Determination of the pressure that sets the density of Cu2AgSb (F-43m)

For Cu2AgSb (F-43m), the pressure is varied until the density equals 9.28 g/cm³ within 0.03 g/cm³. Each run uses PET-MAD-S 1.6 in UPET 0.3.1. The available settings are restricted to 0, 2, 4 and 6 GPa.

The first run, at 0 GPa, gives 8.90 g/cm³. The current value is too low. Since pressure raises the density, the next run moves to 4 GPa, which gives 9.27 g/cm³. This meets the target of 9.28 g/cm³ within the tolerance, and the search is complete after two runs.